Which of these 10 crystals of space group Fmm2 that contain bromine has a formation energy of -1.19 eV/atom, within 0.03 eV/atom? Each candidate is calculated in turn, with PET-OMAD-S in UPET 0.3.1.

Each candidate has a known mean nearest-neighbour distance from earlier work. The values are these:

<table>
<tr><th>candidate</th><th>mean nearest-neighbour distance (Å)</th></tr>
<tr><td>Cs2Cu2Br3Cl3</td><td>2.53</td></tr>
<tr><td>Na3As2PBr2</td><td>2.62</td></tr>
<tr><td>Ag3SBr</td><td>2.51</td></tr>
<tr><td>Zn4Cd2Hg2P4Br3Cl</td><td>2.42</td></tr>
<tr><td>Cs2SnI3Br3</td><td>3.00</td></tr>
<tr><td>Cs2Ag2Br3Cl3</td><td>2.71</td></tr>
<tr><td>Rb2SnI3Br3</td><td>2.98</td></tr>
<tr><td>Cs2TeBr3Cl3</td><td>2.88</td></tr>
<tr><td>Cs2Au2Br3Cl3</td><td>2.66</td></tr>
<tr><td>Zn4Cd2Hg2P4BrCl3</td><td>2.40</td></tr>
</table>

Earlier data on crystals of space group Fmm2 that contain bromine help here. Those with a larger mean nearest-neighbour distance tend to have a lower formation energy. So the mean nearest-neighbour distance points to the next candidate.

Na3As2PBr2 is calculated first. It gives -0.59 eV/atom. The result is above the target. So the next pick is Rb2SnI3Br3, with a larger mean nearest-neighbour distance of 2.98 Å. It gives -1.17 eV/atom. This is the crystal that was sought.